MgZnSn2O6 (R3): mean nearest-neighbour distance against biaxial strain in the (0001) plane

The task is to find the biaxial strain in the (0001) plane for which the mean nearest-neighbour distance of MgZnSn2O6 (R3) equals 2.046 Å, allowing 0.001 Å. Runs are done with MACE-MPA-0 in MACE 0.3.16. The available settings are -1.5, -0.75, 0, +0.75 and +1.5 %. No runs are possible between or beyond them.

Starting at 0 % gives 2.059 Å. -0.75 % next, because the value is too high and stretching a crystal usually moves its atoms apart. Result: 2.052 Å. A straight line through the last two runs reaches the target at about -1.39 %. Nearest available setting is -1.5 %, which gives 2.046 Å. This is close enough to 2.046 Å, so the search ends here, after three runs.

All runs described above are listed below in the order in which they were made.

```
strain (%)  mean nearest-neighbour distance (Å)
0                                         2.059
-0.75                                     2.052
-1.5                                      2.046
```